### Search over strain along [100] under uniaxial stress for a target volume per atom in SiGeO4 (Cmmm)

To find the strain along [100] under uniaxial stress at which the volume per atom of SiGeO4 (Cmmm) comes to 8.62 Å³ within 0.01 Å³, we ran PBEsol calculations in VASP 6.6.1. Calculations could be set up at -1.6, -0.8, 0, +0.8 and +1.6 % and at no other settings.

Starting at +0.8 %, we obtained 8.68 Å³. Because stretching a crystal usually gives it more volume and the last result was too high, the next setting followed directly: -0.8 %. Its run gave 8.57 Å³. Drawing a straight line through the last two results put the target near -0.07 %. The closest setting we could use was 0 %. It gave 8.62 Å³. This was within the tolerance, so the search ended after three runs.